Using HSEsol in VASP 6.6.1, we calculate the electron affinity of candidates from a set of 8 films with (100) faces that contain sulfur, one at a time, until one lies within 0.1 eV of 4.5 eV. We did not relax the structures with the same method. They had already been relaxed with PBEsol.

From earlier calculations we already know the band gap of every candidate. The values are collected here:

```
candidate         crystal structure                    film  band gap (eV)
Pb2SeS(100)                  Pmn2_1                   6.4 Å          0.919
BaZnSO(100)                    Cmcm                   9.8 Å          3.211
GaInS2(100)                  Pmn2_1                   5.7 Å          1.339
LiCuS2(100)                    Pnnm                  11.7 Å          1.113
Mg2Si2SO5(100)                    –  12 Å, S at the surface          3.682
Zn3Hg3Se4S2(100)                  –  11 Å, S at the surface          1.767
SnPb2S3(100)                   Immm                   8.3 Å          1.498
AlPS4(100)                      I-4                   5.5 Å          4.032
```

Within films with (100) faces that contain sulfur, earlier results link the two properties. Crystals with a larger band gap mostly have a smaller electron affinity, and we pick the next candidate with this in mind.

The first candidate is AlPS4(100), and its electron affinity comes out as 2.9 eV. The value is below the target, so we go to a smaller band gap. Zn3Hg3Se4S2(100), with 1.767 eV, gives 4.5 eV. This crystal meets the target of 4.5 eV within the tolerance, so we stop after two runs.